Our task is to find the thickness of a film with (001) faces at which SrCaSi (Pnma) has a surface energy of 0.538 J/m², within 0.008 J/m². Calculations with PBEsol, run in Quantum ESPRESSO 7.5, will answer it. Only the settings 4.5, 9, 13.5 and 18 Å are open to calculation, and no values in between can be tried.

Our first calculation is made at 13.5 Å. It gives 0.706 J/m². Too high, then. One point says nothing about direction, so we add a run at 4.5 Å and obtain 0.542 J/m². This meets the tolerance, and no further runs are needed.